### The pressure at which NiSe (NiAs type) attains a prescribed volume per atom

For NiSe (NiAs type), the pressure is sought at which the volume per atom equals 14.43 Å³ within a tolerance of 0.04 Å³. The calculations use PBEsol in SIESTA. At settings other than 0, 2.5, 5 and 7.5 GPa, no runs could be done.

The search begins at 0 GPa, where the result is 15.16 Å³. It is known that pressure lowers the volume per atom. With the current value too high, the search therefore moves to 2.5 GPa, where the result is 14.91 Å³. By a linear estimate based on the last two runs, the target lies at about 7.3 GPa. The next run is therefore at 7.5 GPa, with the result 14.44 Å³. The deviation from the target is now within the tolerance, and the search is concluded.